Which of 10 films with (11-20) faces has an ionisation energy of 5.73 eV, within 0.04 eV, is determined by calculating the ionisation energy for one candidate at a time with PW91 in GPAW 26.7.0. The calculations were performed on structures relaxed in advance with PBEsol.

Values of band gap from earlier calculations are available for all candidates. They are given below.

```
candidate,crystal structure,film,band gap (eV)
Zn2TeSe(11-20),P3m1,4.1 Å,3.00
InAlSb2(11-20),R3m,9.0 Å,0.79
Al2AsP(11-20),R3m,5.9 Å,0.31
ZnCdHgSe3(11-20),P3m1,6.3 Å,1.30
GeTe(11-20),R3m,8.3 Å,0.58
Al2SbP(11-20),R3m,8.2 Å,0.93
MgTiNi2Bi2(11-20),R3m,4.3 Å,0.29
Si2GeC(11-20),R3m,3.5 Å,0.85
Ga2PN(11-20),P3m1,3.5 Å,2.32
GaAlAs2(11-20),R3m,14.0 Å,0.82
```

A trend is known from earlier results for films with (11-20) faces: a larger band gap mostly goes with a higher ionisation energy. It is applied here to guide the choice. For GaAlAs2(11-20), the first candidate, an ionisation energy of 5.04 eV is obtained. A larger band gap is sought because the last value is too low. The candidate ZnCdHgSe3(11-20) (1.30 eV) is taken and gives 5.56 eV. With the result too low, Ga2PN(11-20) is calculated next, as its band gap of 2.32 eV is larger. The value obtained is 5.51 eV. For Ga2PN(11-20), the result departs from the target, against the expected tendency. This shows that more than the band gap is involved. The search proceeds. As the last value lies below the target, Zn2TeSe(11-20), with a larger band gap of 3.00 eV, follows. It yields 5.74 eV. The crystal sought is thereby found, and no further candidates are examined.